Which of the crystals that contain sodium has the wanted band gap?

The task is to find which of 8 crystals that contain sodium has a band gap of 5.0 eV, within 0.1 eV. For this, the band gap of one candidate after another is calculated with HSE06@PBE, using GPAW. Before these calculations, the crystal structures had been relaxed with PBEsol. Before the search is started, the mean atomic mass is known for every candidate, as shown below.

| candidate | structure | mean atomic mass (u) |
|---|---|---|
| NaInSe2 | I4/mcm | 73.9 |
| NaSbO3 | P4/mbm | 38.5 |
| NaLiTa2O6 | Cmmm | 48.8 |
| NaLiICl | P4/mmm | 48.1 |
| NaLiTa2O6 | P4/mmm | 48.8 |
| NaPt2S3 | R-3m | 84.9 |
| Na3CaYSe4 | P-43m | 57.1 |
| Na3Li5O4 | P-43m | 14.0 |

Among crystals that contain sodium, a higher mean atomic mass has mostly been found together with a smaller band gap in earlier results. The search is guided by this rule. The first candidate is NaPt2S3, for which a band gap of 1.9 eV is obtained. The value is too low. The next candidate is therefore NaSbO3, whose mean atomic mass of 38.5 u is lower, and 2.0 eV is found for it. The result lies below the target. For this reason Na3Li5O4 is taken next, as its mean atomic mass is lower (14.0 u). A value of 5.0 eV is obtained. The crystal that was sought has thus been found.